**Films that contain magnesium: locating a crystal with a chosen surface energy**

We look among 12 films that contain magnesium for one with a surface energy of 0.86 J/m², within 0.03 J/m². The surface energy is calculated for one candidate at a time, with PBE in the unnamed code.

For each candidate, the mean nearest-neighbour distance is known from earlier calculations. The values are as follows.

```
candidate,crystal structure,film,mean nearest-neighbour distance (Å)
Mg4SiGe(101),P4/mmm,7.2 Å,2.72
MgIn3(100),I4/mmm,11.5 Å,3.25
MgZnO2(11-20),P3m1,8.2 Å,1.94
MgTiO3(11-20),R-3,7.6 Å,1.89
MgO(001),rock salt,17.0 Å,2.12
Mg2ZnSi3N6(010),Cm,9.2 Å,1.78
LaMg(110),CsCl type,16.8 Å,3.39
MgCdSe2(11-20),R3m,6.5 Å,2.57
MgHgTeSe(11-20),R3m,13.5 Å,2.67
CaMgGe(110),half-Heusler,14.4 Å,2.87
Mg2ZnAg(110),Heusler,11.7 Å,2.85
MgZnCdO3(11-20),P3m1,4.7 Å,1.94
```

In earlier results for films that contain magnesium, a lower surface energy mostly comes with a larger mean nearest-neighbour distance. Candidates are chosen with this in mind.

We start with Mg2ZnAg(110). It gives 0.73 J/m². Since this is too low, a crystal with a smaller mean nearest-neighbour distance is taken next: MgHgTeSe(11-20), with a mean nearest-neighbour distance of 2.67 Å, which gives 0.19 J/m². For MgHgTeSe(11-20), the value went the wrong way. The mean nearest-neighbour distance alone does not decide the result. We continue. Since the value is too low, we try Mg2ZnSi3N6(010). Its mean nearest-neighbour distance of 1.78 Å is smaller. The result is 0.94 J/m². A straight line through the last two results puts the target at a mean nearest-neighbour distance of about 1.87 Å. Of the remaining candidates, MgTiO3(11-20) comes nearest, at 1.89 Å. It gives 1.22 J/m². The value for MgTiO3(11-20) moved away from the target. Thus mean nearest-neighbour distance is not the only factor. We go on. Since the value is too high, we try MgCdSe2(11-20). Its mean nearest-neighbour distance of 2.57 Å is larger. The result is 0.38 J/m². A linear estimate from the last two results points to a mean nearest-neighbour distance near 2.18 Å. The closest remaining candidate is MgO(001) (2.12 Å). Its result is 0.88 J/m². It meets the target within the tolerance. The search ends after six runs.